**Choosing the biaxial strain in the (001) plane for a target volume per atom in GeSnPb6 (P-42m)**

This section looks for the biaxial strain in the (001) plane that brings the volume per atom of GeSnPb6 (P-42m) to 38.825 Å³ within 0.040 Å³. Each run is an r2SCAN calculation in VASP. The available settings are -0.75, 0, +0.75 and +1.5 %. Nothing in between can be computed.

Starting at 0 %, we obtain 38.515 Å³. It helps to remember that stretching a crystal usually gives it more volume. Our value is too low, so +0.75 % is the next setting on the right side, and it gives 38.724 Å³.

Still short of the target, though moving the right way. At +1.5 %, further along, the result is 38.913 Å³. The target of 38.825 Å³ lies between the results for the neighbouring settings +0.75 % and +1.5 %, but neither result is within the tolerance. The closer of the two is +1.5 %, with 38.913 Å³. A straight line between the two results reaches 38.825 Å³ at about +1.15 %.